The aim is to find the pressure at which KNaNiF4 (I4mm) has a lattice parameter a of 5.602 Å, to within 0.010 Å. I use PBE in VASP 6.6.1. The settings I can compute are limited to 0, 2.5, 5 and 7.5 GPa.

Run one, at 7.5 GPa: 5.477 Å. My current result is too low, and pressure usually shortens the lattice parameters. I therefore chose 2.5 GPa and obtained 5.597 Å. The value is close enough to 5.602 Å, so I end the search after two runs.